This search looks for the strain along [100] under uniaxial stress at which Ag5Au3 (Pm) reaches a uniaxial stress of 0.73 GPa, within 0.10 GPa. I ran the calculations with EAM in LAMMPS. In this setup, runs are possible only at -2, -1, +1 and +2 %.

Starting point: −1 %, result −0.72 GPa. The value so far is too low. Since more stretching needs more tensile stress, I moved to +2 %, which gave 1.30 GPa. A straight line through the last two runs reaches the target at about +1.2 %. The nearest available setting is +1 %, which gave 0.68 GPa. The result lies within the tolerance of the target, so no further runs are needed.